# Matching a wanted maximum zone-centre phonon frequency without LO shift among crystals of three elements

I had 12 crystals of three elements and wanted one with a maximum zone-centre phonon frequency without LO shift of 229 cm⁻¹, give or take 20 cm⁻¹. Using PET-MAD-S 1.6 in UPET 0.3.1, I calculated the maximum zone-centre phonon frequency without LO shift for one candidate after another.

For each candidate, the volume per atom is known from earlier calculations. Here are the values.

\begin{tabular}{lrr}
\hline
candidate & structure & volume per atom (Å³) \\
\hline
Li2MgPb & Heusler & 19.346 \\
La4SbP3 & Pm-3m & 29.333 \\
Ca2BiCl & P3m1 & 34.967 \\
Cu3AuSn4 & C2 & 19.783 \\
Zr4TiC5 & C2/m & 12.602 \\
In2CS & R3m & 20.904 \\
CuInS2 & I-42d & 21.211 \\
Li4AgBr5 & I4/mmm & 21.603 \\
Cs2NaCl3 & P-3m1 & 34.442 \\
YSc2P3 & P4/mmm & 20.302 \\
Zr4W3N7 & C2/m & 11.489 \\
GePb5C2 & R3m & 25.859 \\
\hline
\end{tabular}

Among crystals of three elements, earlier results suggest that a larger volume per atom mostly goes with a lower maximum zone-centre phonon frequency without LO shift. That gave me a way to choose.

1. The search opens with Zr4TiC5, whose maximum zone-centre phonon frequency without LO shift turns out to be 655 cm⁻¹.
2. Since the value is too high, I chose GePb5C2, with a volume per atom of 25.859 Å³, which is larger. The result is 642 cm⁻¹.
3. That is too high, so next comes a crystal with a larger volume per atom: Ca2BiCl, with 34.967 Å³. It gives 233 cm⁻¹.

That meets the target of 229 cm⁻¹, so this crystal is the one.